## The density of crystals that contain platinum and the choice of a crystal

Among 11 crystals that contain platinum, we look for one whose density is 15.21 g/cm³, to within 0.40 g/cm³. Each candidate is calculated in turn with PBEsol, using VASP. Before any calculation, we have the mean atomic mass of each candidate, as listed below.

| candidate | mean atomic mass (u) |
|---|---|
| Ca2PtS3 (Cmmm) | 61.9 |
| PtS2 (P-1) | 86.4 |
| PtGe15 (F-43m) | 80.3 |
| PtMo (WC type) | 145.5 |
| Tl2PtS3 (Cm) | 116.7 |
| PtSb2 (fluorite) | 146.2 |
| SrPtAs (P6_3/mmc) | 119.2 |
| PdPt (R-3m) | 150.8 |
| PtTeSe (P3m1) | 133.9 |
| Ti3Pt (Pm-3n) | 84.7 |
| MnPt2 (CdI2 type) | 148.4 |

Among crystals that contain platinum, a higher mean atomic mass has mostly gone together with a higher density in earlier results, and the search makes use of this.

For PdPt, the first candidate, the calculation gives a density of 17.01 g/cm³. This is too high, so the next candidate should have a lower mean atomic mass: PtTeSe, with a mean atomic mass of 133.9 u. It gives 10.20 g/cm³. The two latest results, taken on a straight line, point to a mean atomic mass of roughly 146.3 u. We choose PtSb2, whose mean atomic mass of 146.2 u is the nearest remaining, and obtain 10.37 g/cm³. To bring the value up, we move to a higher mean atomic mass and take MnPt2, at 148.4 u. The calculation gives 16.96 g/cm³. After four runs, the search stops here with nothing found. Read together with the rule that guided the choice of candidates, the results place the mean atomic mass of the wanted crystal between 146.2 u and 148.4 u. No candidate that remains untried has a mean atomic mass in that interval, and the nearest value obtained was 16.96 g/cm³, for MnPt2.